For Sr2TiSnO6 (Fm-3m), the biaxial strain in the (001) plane is varied until the strain normal to the plane comes to 0.77 % within 0.20 %, with each run calculated by rigid-ion Morse in LAMMPS. We can run the calculations at -2, -1, +1 and +2 %, and at no other settings.

The first run, at +1 %, gives −0.80 %.

Our value at this stage is too low, and a crystal that is stretched in a plane usually gets thinner across it. The next setting is therefore −2 %, with a result of 1.79 %.

The linear estimate through the last two points is about −0.8 %. At −1 %, the nearest setting available, the result is 0.86 %.

This lies within the tolerance, so the search ends here.